Finding a crystal with a chosen effective electron mass among crystals that contain tellurium

The aim is to find which of 12 crystals that contain tellurium has an effective electron mass of 0.473 mₑ, within 0.040 mₑ. The effective electron mass is calculated for one candidate at a time with LAK in VASP 6.6.1. All structures used here had first been relaxed with r2SCAN.

The table below lists the minimum direct gap of every candidate, taken from earlier calculations.

| candidate | structure | minimum direct gap (eV) |
|---|---|---|
| ScAlCdTe4 | I-4 | 1.94 |
| BaMgTe2O7 | Ama2 | 2.99 |
| Cd8Te7Se | Pmm2 | 1.22 |
| ScGe4Bi3Te10 | Pm | 0.44 |
| AlGaCdTe4 | I-4 | 2.26 |
| AlInCdTe4 | I-4 | 2.02 |
| AlTlCdTe4 | I-4 | 0.98 |
| Zn2CdTe3 | Cmc2_1 | 1.79 |
| Mg5Te4S | R3m | 2.67 |
| Zn5Te4S | R3m | 1.14 |
| In4TeSe2S | Fmm2 | 0.40 |
| Be4HgTe5 | I-4 | 2.60 |

Among crystals that contain tellurium, a larger minimum direct gap has mostly come with a larger effective electron mass in earlier results. The search used this to decide which candidate to try. For the first candidate, AlGaCdTe4, the result is 0.566 mₑ. Because this is too high, we move to a smaller minimum direct gap and calculate AlInCdTe4, whose minimum direct gap is 2.02 eV. This gives 0.500 mₑ. This is within the tolerance, and the search ended after two runs with this crystal.